# Adjustment of strain along [100] under uniaxial stress to obtain a given volume per atom in CaGaPt (Pnma)

At which strain along [100] under uniaxial stress does the volume per atom of CaGaPt (Pnma) come to 19.66 Å³, within a tolerance of 0.02 Å³? This is established through calculations with r2SCAN using the unnamed plane-wave code. The set of permitted settings comprises -2, -1, 0, +1 and +2 % and nothing beyond these.

At 0 %, the first run produces a value of 19.80 Å³. It is known that stretching a crystal usually gives it more volume. As the value at this stage is too high, the search proceeds to -1 %, which gives 19.72 Å³.

Drawing a straight line through the two most recent runs gives an estimate of about -1.7 %. Of the available settings, -2 % lies nearest, and the run there gives 19.65 Å³. The result is therefore close enough to the target of 19.66 Å³, and the search ends after three runs.